## In2CdSe4 (I-42m): the biaxial strain in the (001) plane at which a target in-plane stress is reached

For In2CdSe4 (I-42m), the biaxial strain in the (001) plane is to be found at which the in-plane stress comes to 1.1 GPa, with a tolerance of 0.1 GPa. The runs are done with PBEsol in VASP. The runs are restricted to -2.4, -1.2, +1.2 and +2.4 %.

The first run is made at −1.2 %, and −0.7 GPa is obtained.

It is known that more stretching needs more tensile stress. With the current value too low, the search was therefore moved to +2.4 %, which gave 1.1 GPa.

The result lies close enough to the target, and no further runs are needed. In total, two runs were made.